The question is at which biaxial strain in the (010) plane the density of Ti2NbWO8 (P2/m) reaches 6.509 g/cm³, within 0.010 g/cm³. Calculations with PET-OMAD-S in UPET answer it. Calculations are available only at -2, -1, 0, +1 and +2 %, so the answer must be chosen from these settings.

Starting at 0 % gives 6.366 g/cm³. The value so far is too low. Since stretching a crystal usually lowers its density, the next run uses −1 %, which gives 6.439 g/cm³. From a linear estimate based on the last two runs, the target should lie near −2.0 %. The run at −2 %, the nearest available setting, gives 6.510 g/cm³. With this result inside the tolerance, the search stops.